Of 13 crystals of space group P-4m2, we looked for one with a mean nearest-neighbour distance of 1.97 Å to within 0.03 Å, calculating the mean nearest-neighbour distance with MACE-MPA-0 in MACE for one candidate at a time.

Each candidate's mean atomic mass, known beforehand, is listed here.

| candidate | mean atomic mass (u) |
|---|---|
| GaAlSb2 | 85 |
| Hf3TiS8 | 70 |
| Hf3NbO8 | 63 |
| Mg2Co3Cu3C2 | 44 |
| Zr2Mn3Fe3N2 | 54 |
| ZrTi2NbO8 | 34 |
| ZrHfS4 | 66 |
| BeCuS2 | 34 |
| B2SbP | 44 |
| Al3Ga3As4P2 | 54 |
| ZrHfSe4 | 98 |
| InCuH2O2 | 35 |
| CrFe2Co2Ni7 | 58 |

Among crystals of space group P-4m2, earlier results had shown that the mean nearest-neighbour distance was mostly larger where the mean atomic mass was higher. We used this to pick candidates.

First, Zr2Mn3Fe3N2 was calculated and gave 2.10 Å.

To bring the value down, we picked Mg2Co3Cu3C2, with a lower mean atomic mass of 44 u, and obtained 2.06 Å.

Since the result was too high, we chose ZrTi2NbO8, with a lower mean atomic mass of 34 u. It gave 1.98 Å.

That matched the target of 1.97 Å, so the search stopped after three runs.